Out of 12 single layers, we want the one with a minimum direct gap of 1.46 eV within 0.07 eV. The minimum direct gap comes from rSCAN calculations in VASP, done candidate by candidate.

Earlier calculations give the mean nearest-neighbour distance for each candidate, as listed below.

| candidate | mean nearest-neighbour distance (Å) |
|---|---|
| GeSb2Te3Se | 2.9372 |
| BiSbS3 | 2.7378 |
| CuBr | 2.5013 |
| AlN | 1.7906 |
| BiSb3Te3Se3 | 2.8945 |
| InTe | 2.8262 |
| CuCl | 2.3785 |
| CuI | 2.6491 |
| WSe2 | 2.5344 |
| Sc3BiTe3Se3 | 2.7519 |
| CdBiSbTe4 | 3.0309 |
| In3BiTe3Se3 | 2.7775 |

A useful guide for single layers: in earlier results, a larger mean nearest-neighbour distance mostly came with a smaller minimum direct gap. We choose candidates with this in mind.

1. We start with WSe2, which gives 1.64 eV.
2. Too high. The next candidate is CuI, with a larger mean nearest-neighbour distance of 2.6491 Å, and it gives 2.59 eV.
3. This goes against our rule of thumb: CuI took us away from the target. So the mean nearest-neighbour distance is only a rough guide, and the search goes on. To bring the value down we choose a larger mean nearest-neighbour distance: CdBiSbTe4 has 3.0309 Å and gives 1.04 eV.
4. From the two latest results, a straight line gives a mean nearest-neighbour distance of roughly 2.9274 Å. Among those left, GeSb2Te3Se is nearest with 2.9372 Å, and its result is 0.57 eV.
5. The value for GeSb2Te3Se moved the wrong way, which shows that the mean nearest-neighbour distance is not the whole story. We keep going. To bring the value up we choose a smaller mean nearest-neighbour distance: Sc3BiTe3Se3 has 2.7519 Å and gives 1.50 eV.

That is close enough to 1.46 eV, and this crystal is the one we were after.